## Which pressure gives SrNi2Ge2 (I4/mmm) the right lattice parameter a

The question here is at which pressure the lattice parameter a of SrNi2Ge2 (I4/mmm) reaches 4.0667 Å, within 0.0050 Å. We'll answer it with AM05 calculations in SIESTA 5.4.2. We can only run it at 0, 3, 6 and 9 GPa, so those are the settings to pick from.

At 0 GPa, the result is 4.1401 Å.

We know that pressure usually shortens the lattice parameters. With the current value too high, the sensible next step is 6 GPa, and that gives 4.0663 Å. This result meets the target within the tolerance, and with two runs made, we're finished.